### Which of the point defects in crystals that contain tin reaches a target maximum gap near the Fermi level

Calculations with HSE06, run in the unnamed plane-wave code, are made one candidate at a time to find which of 9 point defects in crystals that contain tin reaches a maximum gap near the Fermi level of 3.45 eV, within 0.06 eV. The distance to the site's neighbours of each candidate is known from earlier calculations and is listed below.

```
candidate   crystal structure                      defect  mean distance to neighbours (Å)
CdSnO3                   Pnma  Ga-doped, cell of 40 atoms                             2.01
BeAg2SnSe4                I-4  Cl-doped, cell of 32 atoms                             2.00
CdSiSnO5                 C2/c  In-doped, cell of 32 atoms                             2.01
SnPb3Se4               Pmn2_1  Sb-doped, cell of 32 atoms                             3.02
Sr4SnO6                  R-3c  Bi-doped, cell of 44 atoms                             2.24
SnO2                 P4_2/mnm  Ti-doped, cell of 24 atoms                             1.98
Cu2ZnSnSe4                I-4  Li-doped, cell of 40 atoms                             2.51
SiGe4SnN8                 I-4  In-doped, cell of 28 atoms                             2.10
MgAg2SnTe4              I-42m  In-doped, cell of 40 atoms                             2.84
```

Among point defects in crystals that contain tin, a larger distance to the site's neighbours mostly goes with a smaller maximum gap near the Fermi level, according to earlier results. The search uses this to choose the next candidate.

1. First in line is In-doped MgAg2SnTe4, with a calculated value of 0.59 eV.
2. To bring the value up, the search moves to a smaller distance to the site's neighbours. With 1.98 Å, Ti-doped SnO2 is chosen, and it gives 3.47 eV.

The result is close enough to 3.45 eV, so this crystal is the one the search was looking for.